Which of 8 crystals that contain sulfur has an elastic constant C12 of 28 GPa, within 1 GPa? The elastic constant C12 is calculated for one candidate at a time with HSE06+D3 in VASP.

The volume per atom of each candidate, known from earlier calculations, is listed below.

| candidate | structure | volume per atom (Å³) |
|---|---|---|
| ScSiS3 | P-31m | 21.838 |
| AlSnPS | P3m1 | 24.748 |
| Zr2Se3S | P-3m1 | 25.312 |
| CSO | R3m | 22.889 |
| AlGePS | P3m1 | 22.217 |
| AlSiPS | P3m1 | 21.529 |
| ZrS2 | CdI2 type | 23.186 |
| Zr2SeS3 | P-3m1 | 23.950 |

Earlier results for crystals that contain sulfur show that those with a larger volume per atom mostly have a lower elastic constant C12, which guides the choice of candidates.

The first candidate, Zr2Se3S, gives an elastic constant C12 of 23 GPa.

Too low, so the search turns to a smaller volume per atom, choosing AlSnPS (24.748 Å³), which gives 28 GPa.

This meets the target of 28 GPa within the tolerance, so the crystal is the one looked for.